We ask what pressure brings the lattice parameter a of V2TeI2O (P4mm) to 3.8709 Å, allowing a deviation of 0.0030 Å. The answer is sought through calculations with rev-vdW-DF2 in VASP. The search is confined to the settings 0, 2, 4 and 8 GPa, since these are the only ones at which a run can be made.

Starting at 8 GPa, one obtains 3.8083 Å. It is known that pressure usually shortens the lattice parameters. With the current value too low, this fixes the side on which the search must continue, and the run with 4 GPa returned 3.8383 Å. A straight line through the last two runs reaches the target at about -0.3 GPa. The nearest available setting is 0 GPa, which gives 3.8724 Å. The result falls within the tolerance of the target, and the search is complete after three runs.